You wanted to know at which share of Ga replaced by Al Ga6In2As5N3 (Pm) has a lattice parameter c of 12.838 Å, to within 0.007 Å. I ran PBEsol in the unnamed code at several settings to find out. The setup allows runs at 0, 33.3, 66.7, 83.3 and 100 %, but not at any other setting.

The first run, at 0 %, gave 12.965 Å. After the first result came back too high at an end of the range, the search could only go one way. 33.3 % was next in line and returned 12.923 Å. Right direction, not far enough. Going on to 66.7 % gave 12.900 Å. Still short of the target after a step the right way, I tried 100 %, which gave 12.822 Å. The results at 66.7 % and 100 % bracket the target, so 83.3 % came next. That gave 12.840 Å. The target is met at 83.3 %, with 12.840 Å, and the search took five runs.